# Selecting from single layers by ionisation energy

There are 13 candidates, all of them single layers. We want one with an ionisation energy of 6.513 eV, accurate to 0.050 eV. The calculations use HSE06@PBE, run in GPAW 26.7.0. The geometries used here come from an earlier relaxation with PBEsol.

The table lists the band gap of each candidate. These values come from earlier calculations.

\begin{tabular}{lr}
\hline
candidate & band gap (eV) \\
\hline
WO2 & 2.25 \\
Hf3Se5S & 1.71 \\
Zr3HfSe6S2 & 1.26 \\
GaIn2Te3 & 2.25 \\
AsI3 & 2.92 \\
BN & 5.64 \\
Bi4Sb2Te7S2 & 1.09 \\
MgCdI3Cl & 3.05 \\
GeO & 3.66 \\
Sb2SeS2 & 1.41 \\
HgSbSe3 & 1.23 \\
ZrSn2Se6 & 1.16 \\
PbPS3 & 2.87 \\
\hline
\end{tabular}

Earlier results for single layers show a trend. Those with a larger band gap mostly have a higher ionisation energy. We use this to guide the choice. A first calculation for HgSbSe3 yields an ionisation energy of 5.984 eV. Too low. Next comes PbPS3, with a larger band gap of 2.87 eV. It yields 6.458 eV. The linear estimate gives a band gap of 3.06 eV. The best match left is MgCdI3Cl, at 3.05 eV. The calculation gives 6.703 eV. This is too high. So we choose a crystal with a smaller band gap: AsI3, with 2.92 eV. It gives 6.495 eV. The result agrees with the target 6.513 eV within the tolerance. The search ends with this crystal after four runs.